We have 8 crystals that contain gallium. We want one whose band gap is 0.6 eV, give or take 0.1 eV. Candidates are calculated one by one with r2SCAN in VASP. The mean atomic mass is already known for every candidate. It is listed below.

```
candidate,structure,mean atomic mass (u)
Al3Ga2InTe6,Cm,91.73
AlGaIn2Sb2As2,P-4m2,89.96
Ga2CuAuO4,P-6m2,57.99
Ga3SbN4,Cm,48.37
Ga5Pb3,C222,121.28
CsGaCl3,Fm-3m,61.80
GaInN2,I-42d,53.14
MgAl2Ga2CdO8,Imm2,32.72
```

Among crystals that contain gallium, a higher mean atomic mass mostly goes with a smaller band gap. We use this to choose the next candidate.

Our first choice is GaInN2. The calculation gives 0.8 eV. That is too high. So we pick a crystal with a higher mean atomic mass: Ga2CuAuO4, whose mean atomic mass is 57.99 u. It gives 0.6 eV. This crystal meets the target of 0.6 eV. The search is complete.